### Screening crystals of three elements for a target value of the minimum direct gap

Among 11 crystals of three elements, one is sought whose minimum direct gap equals 3.747 eV within 0.090 eV. The candidates are calculated one after the other with r2SCAN+rVV10 in VASP 6.6.1. All calculations use crystal structures that had previously been relaxed with PBE. The table below lists the mean atomic mass of each candidate, which is already known.

| candidate | structure | mean atomic mass (u) |
|---|---|---|
| NbAsO4 | Cmcm | 39 |
| K2SnBr6 | Fm-3m | 75 |
| Al5As3P2 | R3m | 42 |
| ZnSiO3 | C2/m | 28 |
| MgTi2O5 | Pmmn | 25 |
| MgZnO2 | Cm | 30 |
| ScTaO4 | Cmc2_1 | 48 |
| Zr3HfS8 | P-43m | 59 |
| Mg3ZnO4 | Pm-3m | 25 |
| CaCO3 | R-3c | 20 |
| Si2GeN4 | I-42d | 26 |

Among crystals of three elements, the minimum direct gap has in earlier results mostly fallen as the mean atomic mass rises, and the search is guided accordingly.

Starting with MgZnO2, the calculated minimum direct gap is 2.184 eV.

The result lies below the target. The next choice is therefore CaCO3, whose mean atomic mass of 20 u is lower. Its result is 5.749 eV.

The last two results, joined by a straight line, point to a mean atomic mass of about 26 u. The nearest candidate left is Si2GeN4 (26 u), which gives 3.717 eV.

This crystal is therefore the one sought, and the search ends.